## Selection among crystals that contain arsenic by elastic constant C12

Among 15 crystals that contain arsenic, a crystal is sought whose elastic constant C12 is 12 GPa ± 1 GPa. Candidates are calculated one by one with LDA in CP2K.

The mean nearest-neighbour distance of each candidate is known from earlier calculations and is listed below.

```
candidate           mean nearest-neighbour distance (Å)
Al3As2P (P3m1)                                    2.393
ScAsTe2Se (R3m)                                   2.759
CdSnAs2 (I-42d)                                   2.599
AlInAsP (P3m1)                                    2.418
Ca3AsBr3 (Pm-3m)                                  2.900
Al2InAs3 (I-4m2)                                  2.471
In2BiAs (I-42d)                                   2.692
Al2GaAs2P (I-4m2)                                 2.399
AlB2AsP2 (I-4m2)                                  2.066
Hg2AsBr (R3m)                                     2.621
In3As2P (I-4m2)                                   2.579
AlAsPN (R3m)                                      2.062
AlBSbAs (R3m)                                     2.211
Al3AsP2 (P3m1)                                    2.364
GaAs (zinc blende)                                2.434
```

Earlier results for crystals that contain arsenic show that those with a larger mean nearest-neighbour distance mostly have a lower elastic constant C12. This guides the choice of the next candidate. Starting with Al3AsP2, the calculated elastic constant C12 is 53 GPa. Since the value lies above the target, ScAsTe2Se is chosen for its larger mean nearest-neighbour distance of 2.759 Å. It yields 28 GPa. The value is above the target, which calls for a larger mean nearest-neighbour distance. Ca3AsBr3, at 2.900 Å, gives 12 GPa. This crystal is the one sought, and the search ends after three runs.